### Finding the biaxial strain in the (11-20) plane that gives Al2O3 (R-3c) a chosen maximum zone-centre phonon frequency without LO shift

The aim here is to find the biaxial strain in the (11-20) plane that gives Al2O3 (R-3c) a maximum zone-centre phonon frequency without LO shift of 743 cm⁻¹, within 2 cm⁻¹. All runs use r2SCAN, in the unnamed plane-wave code. The calculations cover only the settings -0.75, 0, +0.75 and +1.5 %.

The search starts at 0 %. This gives 758 cm⁻¹. This is above the target. A second run, at −0.75 %, is needed to find the direction. It gives 773 cm⁻¹. By a linear estimate from the last two runs, the target lies at about +0.75 %. The next run is at +0.75 %, the closest setting. It gives 749 cm⁻¹. The value moved toward the target but did not reach it. So the next run is at +1.5 %, further along. It gives 742 cm⁻¹. This is within the tolerance. The search ends here. Interpolating between the runs gives about +1.393 % for exactly 743 cm⁻¹.